Runs with PBEsol in Quantum ESPRESSO are used to pin down the biaxial strain in the (001) plane at which the mean nearest-neighbour distance of Mg3ZnO4 (Pm-3m) equals 2.094 Å, to within 0.003 Å. We can run at -3, -2, -1 and 0 % and at no other settings.

Starting at 0 %, the result is 2.115 Å. Because stretching a crystal usually moves its atoms apart, and the current value is too high, −2 % is the setting to try next. It gives 2.072 Å. Drawing a straight line through the last two points puts the target near −1.0 %. We run the nearest available setting, −1 %, and get 2.094 Å. That is within the tolerance of the target, so the search stops here after three runs.